**Finding the biaxial strain in the (001) plane that gives AlPt3 (Cu3Au type) a target volume per atom**

For AlPt3 (Cu3Au type), find the biaxial strain in the (001) plane that gives a volume per atom of 14.942 Å³, to within 0.020 Å³. You compute each setting with r2SCAN in VASP. For this task, you pick your runs from -1.6, -0.8, 0, +0.8 and +1.6 % and from nothing else.

The first run, at 0 %, gives 14.727 Å³.

The current value is too low. From physics we know that stretching a crystal usually gives it more volume, so +0.8 % is the sensible next choice. It yields 14.835 Å³.

A linear estimate from the last two runs points to about +1.59 %. You take the closest setting, +1.6 %, and get 14.934 Å³.

With this result the search is complete.